# Selecting a crystal by electron affinity from among sheets that contain sulfur

Which of the 12 sheets that contain sulfur has an electron affinity of 4.67 eV, to within 0.06 eV? The electron affinity is calculated for one candidate at a time with rev-vdW-DF2 in CP2K. The crystal structures were relaxed beforehand with PBE+D3(BJ).

Earlier calculations give the following values of band gap for the candidates.

| candidate | form | band gap (eV) |
|---|---|---|
| W2MoS6 | single layer | 1.86 |
| ZrSnS4 | single layer | 0.20 |
| MoS2 | single layer | 1.80 |
| Zr2HfS6 | 2 layers | 1.03 |
| W2Se3S | 2 layers | 1.31 |
| NbReMo2S8 | single layer | 1.12 |
| WS2 | 4 layers | 1.02 |
| ReSeS | single layer | 1.35 |
| Pt3SnSe6S2 | single layer | 0.93 |
| ZrHfSn2S8 | single layer | 1.30 |
| ZrHf3S8 | 2 layers | 1.11 |
| ZrHf2Se2S4 | 2 layers | 0.75 |

Earlier results for sheets that contain sulfur show that those with a larger band gap mostly have a smaller electron affinity, and this guides the choice of the next candidate.

1. The first candidate is NbReMo2S8, with a calculated electron affinity of 4.49 eV.
2. The last result is short of the target, so the search moves to WS2, which has a smaller band gap (1.02 eV). It returns 4.19 eV.
3. Against the rule of thumb, WS2 takes the value further from the target. Clearly the band gap is not all that matters, and the search goes on. As the value falls short of the target, a crystal with a smaller band gap is chosen next. This is ZrHf2Se2S4, at 0.75 eV, and the result is 5.36 eV.
4. From the last two results, a linear estimate places the target at about 0.91 eV in band gap. Among those left, Pt3SnSe6S2 is nearest, with 0.93 eV, and returns 4.66 eV.

This crystal meets the target of 4.67 eV, which concludes the search after four runs.